We want to know the strain along [001] under uniaxial stress at which Zr2CN (P4/mmm) has a minimum optical phonon frequency of 216.0 cm⁻¹, to within 0.9 cm⁻¹. The runs below were done with PBEsol in VASP. Results can be looked up for the settings -3, -1.5, 0, +1.5 and +3 %, but not for any intermediate setting.

Starting at +3 %, we obtain 206.5 cm⁻¹. With the first run at the edge of the range and its value too low, there is just one direction left. We continue with +1.5 % and obtain 211.0 cm⁻¹. A straight line through the last two runs reaches the target at about -0.2 %. The nearest setting available is 0 %, which gives 215.5 cm⁻¹. With this result the target of 216.0 cm⁻¹ is met, and the search ends.